Finding the share of La replaced by Y that gives LaAlO3 (cubic perovskite) a chosen density

We want to know at which share of La replaced by Y the density of LaAlO3 (cubic perovskite) reaches 5.712 g/cm³, within 0.060 g/cm³. We answer this with PBE calculations in the unnamed code. Runs are available at 0, 25, 50, 75 and 100 % and at no other settings.

At 50 %, the starting point, the calculation yields 5.884 g/cm³. The result is too high, but a single run says nothing about which way to go. A second run at 25 % gives 6.152 g/cm³. A straight line through the last two runs reaches the target at about 66 %. The nearest available setting is 75 %, which gives 5.606 g/cm³. We therefore have to stop without a setting that meets the target. The results for 50 % and 75 % bracket the target of 5.712 g/cm³, but both miss the tolerance. 75 % comes closest, giving 5.606 g/cm³. A straight line between the two results crosses the target at about 65 %.